One candidate at a time, the volume per atom of 12 crystals that contain hydrogen is calculated with PBE in the unnamed code until one comes to 16.70 Å³, within 1.00 Å³.

For all candidates, the mean atomic mass is known beforehand:

```
candidate                  mean atomic mass (u)
TiCoH3 (cubic perovskite)                 21.96
RbAl4H5 (I4/mmm)                          19.84
MgH (P6_3/mmc)                            12.66
V3H2 (P-3m1)                              30.97
Rb3H (Cu3Au type)                         64.35
K2H (I4/mcm)                              26.40
Mg3H (P6_3/mcm)                           18.48
Rb2H3 (R-3m)                              34.79
Zr3H2 (P6/mmm)                            55.14
LaH (P4/mmm)                              69.96
MgZr2H6 (P-3m1)                           23.64
BeH2 (P4mm)                                3.68
```

Earlier results for crystals that contain hydrogen show that those with a higher mean atomic mass mostly have a larger volume per atom. This guides the choice. The first candidate is MgH, with a calculated volume per atom of 12.68 Å³. This is too low, so the next candidate has a higher mean atomic mass: Mg3H, with 18.48 u. It gives 17.32 Å³. It matches the target of 16.70 Å³. Search complete after two runs.